SiO2 (C222_1): choice of strain along [100] under uniaxial stress for a target uniaxial stress

For SiO2 (C222_1), the strain along [100] under uniaxial stress is varied until the uniaxial stress comes within 0.20 GPa of 1.70 GPa. All runs use MACE-MPA-0 in MACE. The settings that can be computed are -2.4, -1.2, +1.2 and +2.4 %.

First run: 0.80 GPa at +1.2 %. So far the result is too low. Since more stretching needs more tensile stress, the search moves to +2.4 %. The value there is 1.57 GPa. The result meets the target within the tolerance. No further runs are needed.